# Band gap among crystals that contain indium

Which of 10 crystals that contain indium has a band gap of 4.059 eV, within 0.100 eV? The band gap is calculated for one candidate at a time, with r2SCAN0 in the unnamed plane-wave code. The geometries used here were relaxed with another method, PBE.

The mean atomic mass of each candidate is already known:

```
candidate,structure,mean atomic mass (u)
In2SiGeO7,Imma,40
In4SbAsP2,R3m,90
GaInSbP,R3m,84
ScAlGa2In2N6,Cm,44
InTlP2,R3m,95
InN,wurtzite,64
ScAl2GaIn2N6,Cm,40
AlInSbP,R3m,74
GaInAg2Se4,I-4,90
In4Si3GeO14,R-3m,38
```

For crystals that contain indium, those with a higher mean atomic mass mostly have a smaller band gap. This guides the choice.

The first candidate is AlInSbP. Its band gap comes out as 1.516 eV.

Too low. Next is In4Si3GeO14, whose mean atomic mass is lower (38 u). The result is 4.340 eV.

That is too high. So a crystal with a higher mean atomic mass is next: ScAlGa2In2N6, with 44 u. It gives 3.223 eV.

This is too low, so we need a lower mean atomic mass. In2SiGeO7 has 40 u. Its result is 4.090 eV.

This crystal matches the target. The search ends.